Let's find the biaxial strain in the (0001) plane at which the band gap of SiC (P6_3mc) hits 1.69 eV, within 0.02 eV. We use Quantum ESPRESSO 7.5 with LDA for each run. The settings we can run are -4.5, -3, -1.5 and 0 %, and those are the only ones available to us.

At −1.5 %, our first calculation comes out at 2.06 eV. The result is too high, and we need a second point to know which way to move. At −3 % we get 1.90 eV.

From the last two runs, a linear estimate says about −5.0 %. We go to −4.5 %, as close as we can get, and the result is 1.70 eV. That is within the tolerance of the target, so the search ends here.